## AlGaO3 (Cm): the biaxial strain in the (100) plane needed for a target in-plane stress

For AlGaO3 (Cm), the biaxial strain in the (100) plane is sought that brings the in-plane stress to 3.4 GPa, within 0.5 GPa, using PBE calculations in VASP 6.6.1. Calculations are available only at -2, -1, +1 and +2 %.

Run one, at -2 %: -5.5 GPa. The value so far is too low. Since more stretching needs more tensile stress, the next run uses -1 %, which gives -2.7 GPa. The linear estimate from the last two runs is about +1.2 %. The closest setting available is +1 %, which gives 2.5 GPa. The direction was right, the step too small. At +2 %, further along, the value is 4.9 GPa. The settings +1 % and +2 % are neighbours, and the target of 3.4 GPa falls between their results. Neither is within tolerance. The best available is +1 %, with 2.5 GPa. Interpolation between the two suggests about +1.4 %.

The complete list of runs, in the sequence they were carried out, is given here.

```
strain (%)	in-plane stress (GPa)
-2	-5.5
-1	-2.7
1	2.5
2	4.9
```